Runs with PET-OMat-S in UPET 0.3.1 are made on 13 crystals of space group C2 that contain arsenic, one candidate at a time, to find one with a bulk modulus of 58.9 GPa to within 0.8 GPa.

The table below gives the formation energy of every candidate, taken from earlier calculations.

```
candidate      formation energy (eV/atom)
Ga4Ag2As2SeS3                      -0.412
Ga2In4SbAs5                        -0.219
Zn2Sn2As3P                         -0.188
Mg2Si2AsP3                         -0.398
In4SbAsP2                          -0.174
Cd2Ge2As3P                         -0.083
Al6Sb2AsP3                         -0.393
Al2Ga2SbAsP2                       -0.370
Cd2Ge2Bi2AsP                        0.080
Ga4Ag2As2Se3S                      -0.400
Zn2Pb2As3P                         -0.027
TaAlAs                             -0.239
Al3Ga3In2As8                       -0.344
```

As a guide: in earlier results for crystals of space group C2 that contain arsenic, a higher formation energy usually came with a lower bulk modulus.

We begin with Ga2In4SbAs5. Its bulk modulus is calculated as 48.8 GPa. The value falls short, so we pick Al3Ga3In2As8, with a lower formation energy of -0.344 eV/atom. Result: 58.9 GPa. This crystal meets the target of 58.9 GPa, so no further candidates need checking.